**Searching crystals that contain tantalum for a chosen density**

Which of 13 crystals that contain tantalum has a density of 11.87 g/cm³, within 0.40 g/cm³? To answer this, we calculate the density with PBEsol in CP2K 2026.2, one candidate at a time. The mean atomic mass is already known for every candidate and is listed in the table below.

| candidate | structure | mean atomic mass (u) |
|---|---|---|
| Ta4Co7Ge6 | Im-3m | 92 |
| TiTaW2 | P4mm | 149 |
| TaNbCrMoC2 | P3m1 | 74 |
| TaVC2 | P4/mmm | 64 |
| ZrTaSi2 | Pmn2_1 | 82 |
| TiTaCN | P4/mmm | 64 |
| TaMo | CsCl type | 138 |
| TaNb2VO10 | Cm | 41 |
| TaNb3O8 | Pmmm | 49 |
| Sc2TaN3O | Immm | 47 |
| TaMoCN | Pmm2 | 76 |
| Na2Ta2P3Cl3 | Amm2 | 61 |
| TaVO5 | Pm | 45 |

Since earlier results for crystals that contain tantalum show that a higher mean atomic mass mostly goes with a higher density, we can use the mean atomic mass to guide the choice. Our first choice is ZrTaSi2, and its density turns out to be 8.41 g/cm³. Below the target: a higher mean atomic mass is needed, and TaMo, at 138 u, gives 13.99 g/cm³. This is too high, so a crystal with a lower mean atomic mass comes next: Ta4Co7Ge6, with 92 u. It gives 11.59 g/cm³. That is close enough to 11.87 g/cm³, and the search ends with this crystal.